A search among tellurium-doped crystals that contain nitrogen for a prescribed change in volume per atom

The question addressed is which of 8 tellurium-doped crystals that contain nitrogen reaches a change in volume per atom of 1.460 %, within 0.080 %. The change in volume per atom is obtained candidate by candidate from PBE calculations in VASP 6.6.1. The distance to the site's neighbours of each candidate is known from earlier calculations and is listed below.

| candidate | crystal structure | defect | mean distance to neighbours (Å) |
|---|---|---|---|
| B2AsN | P-4m2 | Te-doped, cell of 32 atoms | 2.151 |
| Al3AsN2 | Imm2 | Te-doped, cell of 30 atoms | 2.689 |
| Ca3SbN | Pm-3m | Te-doped, cell of 35 atoms | 3.490 |
| YBe2BrN2 | P-6m2 | Te-doped, cell of 24 atoms | 2.421 |
| In4PN3 | P-43m | Te-doped, cell of 32 atoms | 2.722 |
| AlGa2As2N | Imm2 | Te-doped, cell of 30 atoms | 2.655 |
| AlInSbN | R3m | Te-doped, cell of 28 atoms | 2.747 |
| AlGaAsN | R3m | Te-doped, cell of 28 atoms | 2.596 |

Earlier results for tellurium-doped crystals that contain nitrogen show that those with a larger distance to the site's neighbours mostly have a smaller change in volume per atom. This guides the choice of candidates. Starting with Te-doped AlInSbN, one obtains a change in volume per atom of 0.755 %. This is too low, so a crystal with a smaller distance to the site's neighbours is taken next. The choice is Te-doped AlGaAsN, with a distance to the site's neighbours of 2.596 Å, and it gives 2.954 %. The last two results, joined by a straight line, point to a distance to the site's neighbours of about 2.699 Å. Calculation for the nearest remaining candidate, Te-doped Al3AsN2 with 2.689 Å, returns 1.510 %. Accordingly, this is the crystal sought, and the search is concluded.